Search for the pressure that gives BeSnTeC (I2_12_12_1) a target lattice parameter a

The search concerns BeSnTeC (I2_12_12_1): which pressure gives a lattice parameter a of 5.116 Å, within 0.008 Å? It is carried out with MACE-MPA-0 in MACE. Runs are restricted to the settings 0, 1.5, 3 and 4.5 GPa.

A first run at 0 GPa gives 5.223 Å.

The value so far is too high. Since pressure usually shortens the lattice parameters, 3 GPa was run next. It gave 5.118 Å.

This is close enough to the target. The search was completed in two runs.